At which biaxial strain in the (001) plane does the strain normal to the plane of Al4GaP5 (I-4m2) come to 0.99 %, within 0.10 %? This is determined here with PET-MAD-S 1.6 calculations carried out in UPET 0.3.1. Runs can be carried out only at -1, -0.5, +0.5 and +1 %, so the answer has to be found among these settings.

The search begins at +1 %, where the result is -0.96 %.
So far the value is too low. Since a crystal that is stretched in a plane usually gets thinner across it, the next setting should lie on the side that corrects this, and +0.5 % was chosen. It gave -0.48 %.
Drawing a straight line through the last two runs places the target near -1.03 %. The closest setting that can be used is -1 %, and there the result is 0.94 %.
This is within the tolerance, and the search ends here after three runs.